# Workflow record: density of Al3Cu (Cu3Au type) controlled by share of Cu replaced by Pt

This search looked for the share of Cu replaced by Pt that brought the density of Al3Cu (Cu3Au type) to 3.91 g/cm³, with a tolerance of 0.20 g/cm³, using PBE in VASP 6.6.1. Only the settings 0, 25, 50, 75 and 100 % were available for the runs.

A first calculation was made at 100 %. The result was 7.55 g/cm³.

A value that was too high came from the first run, which had used the setting at the end of the range. The search therefore continued with 75 % on the only side left, and this run gave 6.65 g/cm³.

The direction was right but the distance too short, so 50 % was tried next and gave 5.75 g/cm³.

Continuing in the same direction, the next run was made at 0 %. The result was 3.95 g/cm³.

The result lay close enough to the target of 3.91 g/cm³, so the search stopped here.